Finding the biaxial strain in the (11-20) plane that gives ZnTe (P6_422) a chosen density

At what biaxial strain in the (11-20) plane does the density of ZnTe (P6_422) reach 6.29 g/cm³, within 0.01 g/cm³? We answer this with calculations using WC in SIESTA. Only the following settings are available for runs: -3.6, -2.4, -1.2 and 0 %.

We begin at 0 % and obtain 6.21 g/cm³. At this stage the value is too low. Physics helps with the next step: stretching a crystal usually lowers its density. We therefore choose -2.4 %, which gives 6.38 g/cm³.

Drawing a straight line through the last two results, we expect the target near -1.1 %. We run at -1.2 %, the closest setting available, and obtain 6.29 g/cm³. We have reached the target of 6.29 g/cm³ within the tolerance, which ends the search.

It helps to see all the runs together. The table gives them in the order in which they were done.

```
strain (%)	density (g/cm³)
0	6.21
-2.4	6.38
-1.2	6.29
```